Tuning the volume per atom of BaAlGeH (P3m1) by strain along [0001] under uniaxial stress

The aim was to find the strain along [0001] under uniaxial stress at which the volume per atom of BaAlGeH (P3m1) came to 20.858 Å³, within 0.010 Å³. The runs used PBEsol in VASP 6.6.1. Only a fixed set of settings was available for the simulations: 0, +0.5, +1 and +1.5 %.

The initial run was made at 0 % and gave 20.642 Å³. With the current value too low, the search drew on a basic fact: stretching a crystal usually gives it more volume. Following it, the next run was made at +1 % and gave 20.782 Å³. Drawing a straight line through the two latest results suggested about +1.54 %. The nearest setting, +1.5 %, gave 20.853 Å³. That settled it. The result lay within the tolerance, and three runs had been enough.